Screening crystals of space group R-3m for a target isotopically pure lattice thermal conductivity at 300 K

Among 13 crystals of space group R-3m, the search looks for one with an isotopically pure lattice thermal conductivity at 300 K of 8.5 W/(m K), within 0.3 W/(m K). Each candidate is calculated separately with PET-OMat-S in UPET 0.3.1. The mean atomic mass of each candidate is already known and is listed below.

\begin{tabular}{lr}
\hline
candidate & mean atomic mass (u) \\
\hline
MgPbSe2 & 97 \\
Mg3Cd2O5 & 38 \\
ScAl2GaN4 & 28 \\
NaInSe2 & 74 \\
Ba2PBr & 96 \\
Y2ScInN4 & 49 \\
NaBiTe2 & 122 \\
NaCoO2 & 28 \\
SrHgO2 & 80 \\
RbBiSe2 & 113 \\
Li4NCl & 13 \\
Ca2PI & 60 \\
KLaO2 & 53 \\
\hline
\end{tabular}

Among crystals of space group R-3m, a higher mean atomic mass mostly goes with a lower isotopically pure lattice thermal conductivity at 300 K, according to earlier results. This guides the choice of candidates.

The first candidate is NaInSe2, with an isotopically pure lattice thermal conductivity at 300 K of 1.4 W/(m K).

To raise the result, the search moves to a lower mean atomic mass, choosing Mg3Cd2O5 (38 u). Its result is 6.3 W/(m K).

With the value too low, ScAl2GaN4 follows, with a lower mean atomic mass of 28 u. It yields 8.2 W/(m K).

With this value inside the tolerance, the crystal is the one sought, and the workflow finishes after three runs.